Picking one of the crystals that contain barium by its minimum direct gap

The target was a minimum direct gap of 1.54 eV, within 0.10 eV, and the candidates were 9 crystals that contain barium. I calculated them one at a time with optB86b-vdW in VASP 6.6.1. The geometries came from an earlier relaxation with PBEsol.

Each candidate's mean atomic mass was known in advance and is given here.

| candidate | mean atomic mass (u) |
|---|---|
| Ba2GeSnF12 (C2/m) | 43.4 |
| BaZrO3 (P6_3/mmc) | 55.3 |
| Ba3Bi2O6 (I4/mmm) | 84.2 |
| BaTiS4 (C2/c) | 52.2 |
| Ba2CaAs2 (Cmc2_1) | 92.9 |
| Ba3Sc2O6 (I4/mmm) | 54.4 |
| Ba2TiOF6 (Cc) | 45.3 |
| BaCaTi2O6 (R3m) | 36.9 |
| Ba3In2O6 (I4/mmm) | 67.1 |

I relied on a trend seen in earlier results for crystals that contain barium: a higher mean atomic mass mostly came with a smaller minimum direct gap.

The search began with BaCaTi2O6, for which I got 2.30 eV. The result was above the target, so the next candidate needed a higher mean atomic mass. I chose Ba2TiOF6 (45.3 u), which gave 3.90 eV. The step to Ba2TiOF6 led away from the target, against expectation, so the mean atomic mass did not tell the whole story. The search continued. Since the value was too high, I went for Ba3In2O6, with a higher mean atomic mass of 67.1 u. It came out at 1.48 eV. That matched the target of 1.54 eV within the tolerance, which made this crystal the answer.